The biaxial strain in the (001) plane is sought at which ScTaPb2O6 (Amm2) has an in-plane stress of 4.767 GPa, to within 0.500 GPa. The in-plane stress is calculated with PBE using VASP. Runs can be performed at -2, -1, +1 and +2 %, and at no other setting.

The search starts at +1 %, with a result of 2.376 GPa. It is known that more stretching needs more tensile stress. As the value was too low, the search moved to +2 %, and the result was 4.564 GPa. This meets the target within the tolerance. In total, two runs were needed.